Task: find the biaxial strain in the (0001) plane at which the in-plane stress of Na2TaNbO6 (R3) reached -7.5 GPa, within 0.7 GPa. Calculations were run with SevenNet-0+D3(BJ) in SevenNet 0.13.0. The runs were limited to -3, -1.5, +1.5 and +3 %. No other settings were possible.

First run at +3 %: 6.4 GPa. The value so far was too high. Since more stretching needs more tensile stress, the next run used -1.5 %, on the side this pointed to, and gave -3.5 GPa. Fitting a straight line to the last two runs gave about -3.3 %. The closest setting on hand, -3 %, was run next and gave -7.2 GPa. The result lay within the tolerance, so the search stopped there.